### Search among crystals of space group R-3c for a given refractive index

A refractive index of 1.92, within 0.03, is the target for a search among 14 crystals of space group R-3c. The calculations use PBEsol in VASP 6.6.1, one candidate after another. The following table lists the band gap for every candidate, taken from earlier calculations.

```
candidate  band gap (eV)
AgNO3              1.502
Ga2O3              2.670
YAlO3              5.036
SrSnO3             1.869
CdCO3              2.763
Ca4PdO6            1.847
ScBSe3             0.825
LaGaO3             3.687
TaAgO3             1.712
YF3                7.326
LaLuO3             3.822
LaAlO3             3.948
ZnSiO3             2.400
CaCS3              1.317
```

Earlier results for crystals of space group R-3c show that those with a larger band gap mostly have a lower refractive index. This guides the choice among the candidates.

1. The calculation for LaAlO3 comes first and yields 2.18.
2. Since the value lies above the target, YAlO3 is chosen next for its larger band gap of 5.036 eV. It yields 2.07.
3. Too high, so the search moves to a larger band gap. The choice is YF3, with 7.326 eV, which gives 1.41.

The search ends without a match. From the results so far and the rule that guided the search, the wanted crystal should have a band gap between 5.036 eV and 7.326 eV, yet no untried candidate falls in that range. The closest result was 2.07, for YAlO3.